## Finding the biaxial strain in the (110) plane that gives Ba2TiSnO6 (P4/mmm) a target minimum direct gap

Using SIESTA with PBE+U, we search for the biaxial strain in the (110) plane at which Ba2TiSnO6 (P4/mmm) has a minimum direct gap of 2.030 eV, to within 0.010 eV. All calculations start from structures relaxed earlier with PBE. Runs can be done at -3, -2, -1 and 0 %, but not at any setting in between or beyond.

The first run, at 0 %, gives 1.756 eV. Starting at one end of the range gave a value below what we want. From here the search can only go one way, so we try -1 %. The result is 1.860 eV. From a straight line through the two latest results, the target should be reached at about -2.6 %. Running at -3 %, the nearest option, gives 2.036 eV. That is close enough to the target of 2.030 eV, so the search ends after three runs.

The following table gathers the runs above, listed in the sequence in which they were performed.

| strain (%) | minimum direct gap (eV) |
|---|---|
| 0 | 1.756 |
| -1 | 1.860 |
| -3 | 2.036 |